To find the biaxial strain in the (0001) plane at which the minimum direct gap of Sb2TeSeS (R3m) comes to 0.67 eV, give or take 0.01 eV, I did a series of G0W0@PBE runs in VASP. All structures come from an earlier relaxation with PBE+D3(BJ). Runs are possible at -0.75, 0, +0.75 and +1.5 % and at no other settings.

I began with 0 % and got 0.63 eV. The value is below the target. To see which direction raises it, I ran +0.75 % next and got 0.59 eV. Drawing a straight line through the last two results puts the target near -0.75 %. So next is -0.75 %, giving 0.67 eV. That is within the tolerance, so the search ends here.

All runs mentioned so far, in the order I made them:

| strain (%) | minimum direct gap (eV) |
|---|---|
| 0 | 0.63 |
| 0.75 | 0.59 |
| -0.75 | 0.67 |